## Selecting among crystals of three elements by effective hole mass

Which of 8 crystals of three elements has an effective hole mass of 0.09 mₑ, within 0.02 mₑ? The effective hole mass is determined for one candidate at a time with CP2K using LDA. Before these calculations, all structures were relaxed using HSE06. Earlier calculations provide the minimum direct gap for every candidate, as summarised below.

```
candidate         minimum direct gap (eV)
GaAlSb2 (I-42d)                      0.63
SnPb3O6 (R-3)                        1.31
MgHgTe2 (I-42d)                      0.65
Ga4InP5 (R3m)                        0.85
Zn2HgS3 (P1)                         0.85
Cd5S4O (I-4m2)                       0.43
Ga2In3P5 (I-4m2)                     0.61
CdSiP2 (I-42d)                       1.28
```

Among crystals of three elements, earlier results indicate that a larger minimum direct gap mostly goes together with a larger effective hole mass, which served as a guide in selecting the next candidate.

1. The first calculation, for CdSiP2, returns 0.26 mₑ.
2. Too high a result leads next to Ga4InP5, whose minimum direct gap of 0.85 eV is smaller, and the calculation gives 0.21 mₑ.
3. As the result exceeds the target, the search turns to a crystal with a smaller minimum direct gap, namely MgHgTe2 (0.65 eV), and obtains 0.16 mₑ.
4. Because the last value is too high, GaAlSb2 is chosen next for its smaller minimum direct gap of 0.63 eV, yielding 0.09 mₑ.

The crystal thus satisfies the requirement, and the search concluded after four runs.